Calculations with PBEsol in VASP are used to find the biaxial strain in the (001) plane at which the maximum zone-centre phonon frequency without LO shift of TiZn (CsCl type) comes to 238.6 cm⁻¹, within 0.5 cm⁻¹. Calculations can be carried out only at the following settings: -1.6, -0.8, 0, +0.8 and +1.6 %.

A first run was made at 0 %, giving 232.0 cm⁻¹. This value is too low, and from a single run the direction of the correction cannot be told, so a second run was made at +1.6 %. It gave 229.2 cm⁻¹.

Since the last step moved away from the target, a run on the other side, at -0.8 %, was made and gave 235.3 cm⁻¹. A straight line through the last two runs reaches the target at about -2.10 %. The nearest available setting, -1.6 %, was run next and gave 238.7 cm⁻¹. The result lies within the tolerance of the target, and no further runs are made. In total, four runs were required.